Search over the pressure for a target mean nearest-neighbour distance of Zn3AsP (Cmme)

At which pressure does the mean nearest-neighbour distance of Zn3AsP (Cmme) come to 2.403 Å, within 0.006 Å? This is determined with PBEsol in GPAW. Calculations are available for 0, 4, 8 and 16 GPa only.

The search is started at 0 GPa, which gives 2.447 Å. So far the value is too high. 4 GPa is tried next, since pressure usually brings the atoms closer together. It gives 2.407 Å. This is within the tolerance, and the search is ended.